For LiAlO2 (R-3m), I searched for the biaxial strain in the (0001) plane that sets its in-plane stress to -6.04 GPa, within 1.00 GPa, using PBEsol in VASP 6.6.1. The settings available to me were limited to -2.4, -1.2, +1.2 and +2.4 %.

At +2.4 %, the result is 10.74 GPa. So far the value was too high. It is well established that more stretching needs more tensile stress, so the next setting to try was -1.2 %, and it gave -6.26 GPa. That is close enough to the target of -6.04 GPa, so the search ends after two runs.